Which of 11 crystals of three elements has a formation energy of −1.0432 eV/atom, within 0.0400 eV/atom? Candidates were calculated one at a time with PBEsol in VASP. The table below lists the known mean atomic mass of each candidate.

| candidate | mean atomic mass (u) |
|---|---|
| BiSbTe4 (P-6m2) | 140.2 |
| SnCO4 (C2/m) | 32.5 |
| Mg4Sb2O (I4/mmm) | 51.0 |
| Ta2MoN3 (R32) | 83.3 |
| Mg4PbS5 (I4/mmm) | 46.5 |
| NbAu3Se4 (P-43m) | 125.0 |
| Hf3CN2 (P6_322) | 95.9 |
| CsInS2 (I-42d) | 78.0 |
| AgPd2Sn (R3m) | 109.9 |
| LiAl2Ru (Heusler) | 40.5 |
| Li4SO3 (P3m1) | 13.5 |

Earlier results for crystals of three elements showed that those with a higher mean atomic mass mostly had a higher formation energy. This guided the choice of candidates.

The search began with BiSbTe4, which gave 0.0453 eV/atom. This was too high, so a crystal with a lower mean atomic mass came next: Mg4Sb2O, whose mean atomic mass was 51.0 u. It gave −1.0213 eV/atom. This one fell within the tolerance and was taken as the result of the search for −1.0432 eV/atom.